The question is at which pressure the lattice parameter c of Ta5NbC6 (P-6) reaches 6.007 Å, within 0.001 Å. This is answered by calculations with PBE in CP2K. It should be kept in mind that calculations are possible at 0, 1.5, 3 and 6 GPa and at no other settings.

A first calculation was made at 0 GPa, giving 6.018 Å. The value so far is too high. Since pressure usually shortens the lattice parameters, the next run uses 1.5 GPa, which gives 6.011 Å. A straight line through the last two runs reaches the target at about 2.4 GPa. The nearest available setting is 3 GPa, which gives 6.005 Å. The search ends without a match. The settings 1.5 GPa and 3 GPa are neighbours and bracket the target of 6.007 Å, yet both results lie outside the tolerance. 3 GPa comes closest, giving 6.005 Å, and linear interpolation places the target at about 2.5 GPa.

A summary of all runs, in the order of execution, is given here.

```json
[
  {"pressure (GPa)": 0, "c (Å)": 6.018},
  {"pressure (GPa)": 1.5, "c (Å)": 6.011},
  {"pressure (GPa)": 3, "c (Å)": 6.005}
]
```